A target minimum direct gap among crystals of space group P-3m1

Using PBE0 in VASP, candidates from 11 crystals of space group P-3m1 are calculated one after the other until one has a minimum direct gap within 0.08 eV of 2.78 eV. Relaxation of the structures was done separately, with PBE+D3(BJ), ahead of these runs.

Candidates and their known mean atomic mass:

```
candidate,mean atomic mass (u)
Al2S3,30
Mg3H4O5,13
ZrHf2Se6,102
PtSnS4,74
In2S3,65
Ga2TeSe,87
Sb2S3,68
NiO2,30
WSeS,98
Ga2S3,47
HfSn3Se8,97
```

Guiding the choice: in earlier results for crystals of space group P-3m1, those with a higher mean atomic mass mostly had a smaller minimum direct gap.

1. The search starts with Mg3H4O5, whose minimum direct gap comes out at 6.53 eV.
2. The result lies above the target, so the search moves to a higher mean atomic mass. HfSn3Se8, at 97 u, gives 1.47 eV.
3. A linear estimate from the last two results places the target near a mean atomic mass of 75 u. The closest remaining candidate is PtSnS4 (74 u), which gives 2.83 eV.

This is the crystal we were looking for, so the search stops here.